Setting the volume per atom of SrPt2As2 (P4/nmm) by biaxial strain in the (100) plane

Calculations with PET-OMat-S in UPET determine at which biaxial strain in the (100) plane the volume per atom of SrPt2As2 (P4/nmm) reaches 20.54 Å³, to within 0.02 Å³. Calculations are available only at -2.4, -1.6, -0.8 and 0 %.

Starting at -1.6 %, the value is 20.22 Å³. It is known that stretching a crystal usually gives it more volume. The value so far is too low, so the search continues with -0.8 %, which yields 20.38 Å³. The linear estimate from the last two runs is about 0.00 %. The closest setting available is 0 %, which gives 20.53 Å³. This is within the tolerance, so the search ends.

The table gives every run from this text, in order of execution.

```
strain (%)  volume per atom (Å³)
-1.6                       20.22
-0.8                       20.38
0                          20.53
```